Among 16 films that contain silicon, a crystal with an ionisation energy of 4.58 eV, within 0.10 eV, is sought. Candidates are calculated one after the other with PBEsol in Quantum ESPRESSO. The following table lists the band gap of the candidates, taken from earlier calculations.

```
candidate,crystal structure,film,band gap (eV)
ZnSi2SnO6(001),C2/c,5.1 Å,4.00
SiGeO4(100),Cmmm,6.1 Å,3.28
Si2GeC(100),Pmn2_1,6.6 Å,0.52
Si3GeSn2(010),Imm2,"8.3 Å, H-capped",0.64
Si4C(100),I-4m2,3.5 Å,0.19
Si3Ge(010),Imm2,"6.4 Å, H-capped",1.01
Y2Si3N4O3(100),P-42_1m,7.6 Å,1.40
SiC(110),zinc blende,"15.4 Å, H-capped",1.56
Si2Ge(11-20),P-3m1,"3.9 Å, H-capped",1.99
ZnSiCS(11-20),R3m,9.9 Å,1.02
Si2P2S(010),Cmc2_1,12.5 Å,1.21
SrAl2Si2(11-20),P-3m1,8.4 Å,0.38
Si5C(100),Imm2,3.5 Å,0.84
SiSnSeO3(010),–,"9 Å, Se at the surface",0.68
BaAlSiH(11-20),P3m1,8.6 Å,0.50
Al2SiGeO7(010),Cm,3.9 Å,1.20
```

Among films that contain silicon, a larger band gap has mostly been found together with a higher ionisation energy in earlier results. The choice of the next candidate is guided by this.

A first calculation was made for SiC(110), giving 5.07 eV. Since the result was too high, Si3Ge(010) was chosen next for its smaller band gap of 1.01 eV. A value of 4.62 eV was obtained. Since this crystal meets the target, it is taken as the result of the search, which required two runs.